### A wanted formation energy among crystals of space group Cm

The question is which of 13 crystals of space group Cm comes within 0.06 eV/atom of a formation energy of -0.79 eV/atom. Calculations with LDA in SIESTA check one candidate at a time.

From earlier calculations, the candidates have the following mean nearest-neighbour distances:

| candidate | mean nearest-neighbour distance (Å) |
|---|---|
| Na2ZnSnSe3S | 2.54 |
| Ga2AsN | 2.08 |
| ZnPb3Se2S2 | 2.57 |
| AlGa2InSbAs3 | 2.49 |
| MgGa2In2CdO8 | 2.00 |
| Ga3SbAs2P2 | 2.41 |
| ReWTe4 | 2.70 |
| Al3InB2N6 | 1.66 |
| Si10GeSn | 2.37 |
| GaIn4Sb3P2 | 2.57 |
| HfTa2NbC4 | 2.21 |
| Al2In4Sb3P3 | 2.55 |
| Ta2PdP3F3 | 2.20 |

Among crystals of space group Cm, earlier results show that a larger mean nearest-neighbour distance mostly goes with a higher formation energy. This guides the choice.

The first calculation treats GaIn4Sb3P2 and yields -0.11 eV/atom. Since the value is too high, we choose HfTa2NbC4, whose mean nearest-neighbour distance is smaller at 2.21 Å. Its result is -0.83 eV/atom. This crystal meets the target of -0.79 eV/atom. The search ends after two runs.